The task was to identify, among 12 crystals of space group C2 that contain sulfur, a crystal with a band gap of 1.695 eV ± 0.100 eV. I calculated candidates one by one using r2SCAN in GPAW. For every candidate, the mean atomic mass was known beforehand. It is listed below.

| candidate | mean atomic mass (u) |
|---|---|
| CsRb3Ga4S8 | 57.79 |
| Cd2HgTeSeS | 110.67 |
| AlAgTeS | 73.63 |
| Ge2SnS6 | 50.70 |
| Ge2Se3S | 69.04 |
| SiGeSe2S2 | 53.80 |
| Sn2TeS3 | 76.87 |
| CsRbGa2S4 | 60.76 |
| Zn6Te5S | 88.53 |
| ZrSeS | 67.42 |
| SiGeSn2Se4S4 | 65.19 |
| GaIn3Cd2S8 | 63.96 |

To choose among the candidates, I rely on earlier results for crystals of space group C2 that contain sulfur, which show that those with a higher mean atomic mass mostly have a smaller band gap.

1. Starting candidate: CsRbGa2S4, result 3.645 eV.
2. Since the value exceeds the target, I took Sn2TeS3, whose mean atomic mass is higher at 76.87 u. The result was 1.832 eV.
3. The result is above the target. Next came Zn6Te5S, with a higher mean atomic mass of 88.53 u, which gave 1.691 eV.

This is the crystal the search was meant to find, and no further candidates need checking.